Aim: a crystal among 12 crystals of four elements with a refractive index of 2.44, within 0.03. Method: r2SCAN in the unnamed code, one candidate at a time.

Known values of the band gap, from earlier calculations, for each candidate:

| candidate | structure | band gap (eV) |
|---|---|---|
| ScGaCu2S4 | I-42m | 1.3 |
| ZnCd3Se2S2 | Cmm2 | 1.4 |
| ZrHfSi2O8 | Cm | 4.7 |
| Al2In2AsP3 | Pmm2 | 1.7 |
| La2CdSiO6 | R-3 | 4.4 |
| La4C4SO3 | Cm | 2.9 |
| Mg2SiSnN4 | I-4 | 2.6 |
| Mg2Cd2Te3S | Cm | 1.7 |
| ZnAlSbTe | R3m | 1.6 |
| MgCdTeS | Cm | 1.7 |
| Sc3Ga2InN6 | Cm | 1.7 |
| Mg2Zn2CdS5 | Imm2 | 2.7 |

I guide the choice by a trend seen in earlier results for crystals of four elements: those with a larger band gap mostly have a lower refractive index.

The first candidate is MgCdTeS, which gives 2.34.

With the result below the target, I go to a smaller band gap and calculate ZnCd3Se2S2 (1.4 eV). It gives 2.46.

This is the crystal sought. The search is complete.